### Search for the pressure that gives YNbO4 (Cmmm) a target density

At which pressure does the density of YNbO4 (Cmmm) come to 5.24 g/cm³, within 0.01 g/cm³? Calculations with PBEsol, run in VASP 6.6.1, are used to answer this. The available settings are limited to 0, 1.5, 3 and 4.5 GPa.

The search begins at 0 GPa, which gives 5.20 g/cm³. The value so far is too low. Since pressure raises the density, 3 GPa was run next. It gave 5.29 g/cm³. A straight line through the last two runs reaches the target at about 1.3 GPa. The nearest available setting, 1.5 GPa, gives 5.25 g/cm³. With this, the target of 5.24 g/cm³ is matched within the tolerance. The search ends here.